Runs with PET-OMAD-S in UPET are used to find the share of Mo replaced by V at which Mo (bcc) reaches a transverse speed of sound of 2.940 km/s. A deviation of up to 0.020 km/s is accepted. The runs are limited to 0, 25, 50 and 75 %.

The first run, at 50 %, gives 2.417 km/s. Too low so far. To find the direction, we try 75 %. The result is 1.808 km/s. Drawing a straight line through the last two results gives about 29 %. The nearest setting we can use is 25 %. There the value is 2.938 km/s. This result meets the target. The search stops after three runs.